Using VASP 6.6.1 with PBEsol, we search for the biaxial strain in the (010) plane at which TiO2 (C2/m) has a density of 3.73 g/cm³, to within 0.01 g/cm³. Runs can be done at -1.2, 0, +1.2 and +2.4 %, but not at any setting in between or beyond.

At +2.4 %, the first result is 3.63 g/cm³. So far the value is too low. Since stretching a crystal usually lowers its density, the next setting to try is +1.2 %, which gives 3.68 g/cm³. Drawing a straight line through the last two points puts the target near 0.0 %, so we run at 0 %, the closest setting available, and get 3.73 g/cm³. This lies within the tolerance, and we stop here after three runs.

The runs discussed so far are summarised below in the order they were done.

| strain (%) | density (g/cm³) |
|---|---|
| 2.4 | 3.63 |
| 1.2 | 3.68 |
| 0 | 3.73 |